At which strain along [110] under uniaxial stress does WSi2 (I4/mmm) reach a volume per atom of 13.596 Å³, within 0.020 Å³? This is answered with MACE-MPA-0 calculations in MACE 0.3.16. Only the settings -2, -1, 0, +1 and +2 % are available for calculation.

Run 1 is at 0 % and gives 13.511 Å³. The search has so far given a value that is too low. We used the fact that stretching a crystal usually gives it more volume to choose the next setting. That setting is +1 %. The result is 13.601 Å³.

This is within the tolerance. The search is complete. An interpolation between the runs gives about +0.94 % for exactly 13.596 Å³.